Question: at which strain along [001] under uniaxial stress does the volume per atom of Cd5Te2SeS2 (I-4m2) reach 30.60 Å³, within 0.01 Å³? Answered with SevenNet-l3i5 calculations in SevenNet 0.13.0. Runs are limited to -2.4, -1.2, 0, +1.2 and +2.4 %.

Starting at 0 %, the result is 30.74 Å³. Current value: too high. It is known that stretching a crystal usually gives it more volume. This points to −1.2 % as the next setting, and it gives 30.67 Å³. Drawing a straight line through the last two results gives about −2.4 %. −2.4 % is the nearest setting and yields 30.60 Å³. That is near enough to 30.60 Å³, so the search ends after three runs.